For CsIO3 (R3m), the goal is a density of 5.22 g/cm³, with a tolerance of 0.01 g/cm³. The setting to vary is the biaxial strain in the (0001) plane, and each run is a PBEsol calculation in GPAW. The available runs cover -2.4, -1.6, -0.8 and 0 % and nothing in between.

We start at -1.6 % and obtain 5.34 g/cm³. So far the result is too high, and stretching a crystal usually lowers its density. That points the search toward -0.8 %, where the value becomes 5.28 g/cm³.

A linear estimate from the last two results points to about 0.00 %. We run the nearest available setting, 0 %, and get 5.21 g/cm³. This result falls inside the tolerance, and the search stops here.

All of the runs discussed above are gathered here in the order they were performed.

```
strain (%)  density (g/cm³)
-1.6                   5.34
-0.8                   5.28
0                      5.21
```